Using rev-vdW-DF2 in VASP 6.6.1, the maximum atomic spin moment was calculated for one candidate at a time, to find which of 10 sheets that contain titanium reaches 1.436 μB, within 0.100 μB.

Earlier calculations give the following values of mean nearest-neighbour distance for the candidates.

```
candidate,form,mean nearest-neighbour distance (Å)
TiCrCl6,single layer,2.3693
TiNiCl6,2 layers,2.3542
TiCrTe4,2 layers,2.7122
TiCrS4,single layer,2.3579
TiMnSe3,single layer,2.5354
TiFeCl6,single layer,2.3737
TiMnS2Br2,single layer,2.4757
TiNiBr2O2,2 layers,2.1436
TiMnI6,single layer,2.7698
TiCl3,single layer,2.4136
```

Earlier results for sheets that contain titanium show that those with a larger mean nearest-neighbour distance mostly have a larger maximum atomic spin moment. This guides the choice of the next candidate.

1. A first calculation for TiFeCl6 yields a maximum atomic spin moment of 3.558 μB.
2. The result lies above the target. We therefore moved to a smaller mean nearest-neighbour distance and tried TiNiBr2O2 (2.1436 Å), which gives 1.429 μB.

The search is finished: this is the crystal that was sought, found after two runs.